**ZnO (zinc blende): pressure required for a target change in volume per atom**

The aim is the pressure that brings the change in volume per atom of ZnO (zinc blende) to −5.811 %, within 0.300 %. Calculations with CHGNet 0.3.0 in the chgnet package answer this. Computations were restricted to 3, 6, 9 and 12 GPa.

A first run at 6 GPa gives −4.285 %. The result is above the target. To find the direction, a second run is made at 12 GPa, which gives −7.464 %. A straight line through the last two runs reaches the target at about 8.9 GPa. The nearest available setting, 9 GPa, gives −5.813 %. This is within tolerance of the target, and the search ends.